Selection of a crystal with a target maximum zone-centre phonon frequency without LO shift from crystals that contain magnesium

Calculations with SevenNet-0 in SevenNet are used to identify which of 14 crystals that contain magnesium has a maximum zone-centre phonon frequency without LO shift of 745.79 cm⁻¹, within 20.00 cm⁻¹. The candidates are treated one at a time. The mean nearest-neighbour distance of each candidate is known from earlier calculations and is listed below.

| candidate | mean nearest-neighbour distance (Å) |
|---|---|
| Mg3Cu5O8 (Pm) | 1.9668 |
| Sr2MgPdO4 (P4/mmm) | 2.0936 |
| MgSn3 (Cmmm) | 3.2967 |
| MgZnS2 (P-4m2) | 2.3994 |
| MgAuPt4 (P-6) | 2.8183 |
| Mg2MnB6 (C2/m) | 1.9070 |
| Mg3SnO4 (Pm-3m) | 2.2912 |
| MgHfCdGeO6 (R3) | 1.9882 |
| MgZn2SnO4 (P-42m) | 2.0625 |
| MgGeP2 (I-42d) | 2.4093 |
| MgAg (CsCl type) | 2.8924 |
| NaMgPt4 (P-6) | 2.8092 |
| Sr2MgSb2 (Cmc2_1) | 3.0672 |
| MgZnHg2Te4 (Pmm2) | 2.7663 |

Within crystals that contain magnesium, earlier results show a lower maximum zone-centre phonon frequency without LO shift mostly accompanying a larger mean nearest-neighbour distance, which guides the selection. The first candidate is Sr2MgSb2, whose maximum zone-centre phonon frequency without LO shift comes out as 216.27 cm⁻¹. This is too low, so a crystal with a smaller mean nearest-neighbour distance is taken next: Sr2MgPdO4, whose mean nearest-neighbour distance is 2.0936 Å. It gives 758.21 cm⁻¹. The result matches the target of 745.79 cm⁻¹, so this is the crystal that was looked for.